## Step by step: choosing the pressure for a wanted mean nearest-neighbour distance in Hf2TiO6 (Immm)

Our goal was a mean nearest-neighbour distance of 2.119 Å, within 0.001 Å, for Hf2TiO6 (Immm). The question was which pressure gave this, and we found out by calculation with PBE in CP2K. We restricted ourselves to 0, 2, 4 and 8 GPa, because no calculations could be carried out at any other setting.

At 0 GPa, the first calculation gave 2.130 Å.

We were too high at this stage. Since pressure usually brings the atoms closer together, we moved to 2 GPa, on the side that should correct this. That run gave 2.124 Å.

A straight line through the last two runs reached the target at about 3.7 GPa. The nearest setting available was 4 GPa, which gave 2.119 Å.

This met the target of 2.119 Å within the tolerance, so we stopped.

The runs described so far are gathered in the following table, in the order in which they were done.

| pressure (GPa) | mean nearest-neighbour distance (Å) |
|---|---|
| 0 | 2.130 |
| 2 | 2.124 |
| 4 | 2.119 |